Here we have 8 crystals that contain arsenic. We want one whose band gap is 1.9 eV, give or take 0.1 eV. The runs use G0W0@PBEsol in VASP, one candidate at a time. The crystal structures were relaxed beforehand with PBEsol.

Each candidate's mean atomic mass is known in advance. It is listed below.

```
candidate	structure	mean atomic mass (u)
SrLiAs	P-6m2	56
Ga4As3P	P-43m	67
AlInAsP	P3m1	62
Tl3AsSe2S	Cm	125
AlGa2SbAs2	I-4m2	73
Tl3AsSe3	R3m	132
AlIn2As3	I-4m2	80
Al3GaAs2P2	P3m1	45
```

Among crystals that contain arsenic, a higher mean atomic mass mostly goes with a smaller band gap. Earlier results show this. It guides our choice.

The search begins with AlIn2As3, which gives 0.9 eV.

The result is too low. A crystal with a lower mean atomic mass should help. We choose SrLiAs, at 56 u, and get 1.2 eV.

This is too low. So we pick a crystal with a lower mean atomic mass: Al3GaAs2P2, with 45 u. It gives 1.9 eV.

So this is the crystal we were looking for.